## Search among elemental crystals for a set elastic constant C11

Question: which of 13 elemental crystals has an elastic constant C11 of 147 GPa, within 9 GPa? The elastic constant C11 is calculated for one candidate at a time, with PBEsol in GPAW. The table below gives the mean nearest-neighbour distance of the candidates as found in earlier calculations.

| candidate | mean nearest-neighbour distance (Å) |
|---|---|
| Ca (fcc) | 3.86 |
| Hf (fcc) | 3.13 |
| Cu (hcp) | 2.53 |
| Ir (fcc) | 2.71 |
| Cs (fcc) | 5.37 |
| Ni (bcc) | 2.39 |
| Ag (fcc) | 2.87 |
| Sr (fcc) | 4.19 |
| Au (I4/mmm) | 2.85 |
| Sc (bcc) | 3.14 |
| S (P3_121) | 2.08 |
| Ti (P6/mmm) | 2.67 |
| Te (P3_221) | 2.90 |

Choice of candidate uses a trend from earlier results: among elemental crystals, those with a larger mean nearest-neighbour distance mostly have a lower elastic constant C11.

Run 1 is Cu. Result: 245 GPa. The result is above target. Next comes Sc, whose mean nearest-neighbour distance is larger at 3.14 Å, and it gives 55 GPa. The last two results, joined by a straight line, point to a mean nearest-neighbour distance of about 2.84 Å. Taking Au, at 2.85 Å, gives 157 GPa. On a linear estimate, the required mean nearest-neighbour distance is about 2.88 Å. The nearest remaining crystal, Ag with 2.87 Å, gives 146 GPa. This is the crystal that was looked for, so the search stops here.